Finding a crystal with a given effective electron mass among crystals of space group P3m1

Which of 13 crystals of space group P3m1 has an effective electron mass of 0.486 mₑ, within 0.020 mₑ? To answer this, the effective electron mass of one candidate after another is calculated with LAK in VASP. The calculations start from structures that had previously been relaxed with PBEsol.

The table below gives the minimum direct gap of each candidate, taken from earlier calculations.

\begin{tabular}{lr}
\hline
candidate & minimum direct gap (eV) \\
\hline
Y2GaN3 & 2.1 \\
CaMgTe2 & 3.1 \\
CsRbSnF6 & 6.5 \\
MgZn3TeS3 & 1.1 \\
ScAlGaN3 & 2.7 \\
Cd5HgTeSe5 & 0.3 \\
Al2GaInN4 & 2.0 \\
AlIn2AsP2 & 1.6 \\
AuBiO2 & 1.2 \\
Cd5HgTe6 & 0.8 \\
Zn3Cd3Se5S & 1.6 \\
ScGaInN3 & 2.6 \\
Zn6TeS5 & 1.0 \\
\hline
\end{tabular}

Among crystals of space group P3m1, a larger minimum direct gap has mostly gone together with a larger effective electron mass in earlier results, and the search uses this as a guide.

Starting with ScAlGaN3, we obtain 0.527 mₑ. To bring the value down toward the target, we move to a smaller minimum direct gap with ScGaInN3, whose minimum direct gap is 2.6 eV. Its result is 0.475 mₑ. This is the crystal the search was looking for, so no further candidates need to be checked.